Among 13 films that contain sulfur, I looked for one with an ionisation energy of 5.9 eV to within 0.1 eV. The calculations were done with HSE06@PBE in GPAW, one candidate at a time. I should mention that the geometries were relaxed with LDA before these calculations were done. For reference, these are the band gaps of the candidates, known from earlier calculations:

```
candidate       crystal structure    film  band gap (eV)
PbS(001)                rock salt  14.6 Å          1.020
PdPtSe2S2(010)             P2_1/c   5.6 Å          0.597
Zr2SN2(11-20)            P6_3/mmc   7.1 Å          2.688
K2PtS2(010)                  Immm  10.3 Å          1.305
MgCdS2(11-20)                P3m1   6.0 Å          3.654
IrSbS(100)                 Pmn2_1   3.8 Å          0.793
MgZn2S3(010)                   Cc  17.2 Å          3.908
Zn4SeS3(11-20)               P3m1   7.6 Å          3.740
K2S(111)             antifluorite   8.3 Å          3.015
MgSnSeS(11-20)                R3m   3.9 Å          3.037
Ag3AuS2(0001)                 R32   5.5 Å          1.476
Mg2SeS(11-20)                 R3m  10.1 Å          3.937
MgSnTeS(11-20)                R3m  18.3 Å          0.809
```

In earlier results for films that contain sulfur, the ones with a larger band gap were mostly also the ones with a higher ionisation energy, and that guided the order of the search. The first calculation, for Zn4SeS3(11-20), gave 6.8 eV. Too high, so the search moved to a smaller band gap. The next candidate, Zr2SN2(11-20) with 2.688 eV, gave 6.2 eV. Since the result is above the target, I moved to a smaller band gap and took Ag3AuS2(0001) (1.476 eV), which gave 5.9 eV. Since that is close enough to 5.9 eV, this crystal is the one the search was meant to find, and the search ends after three runs.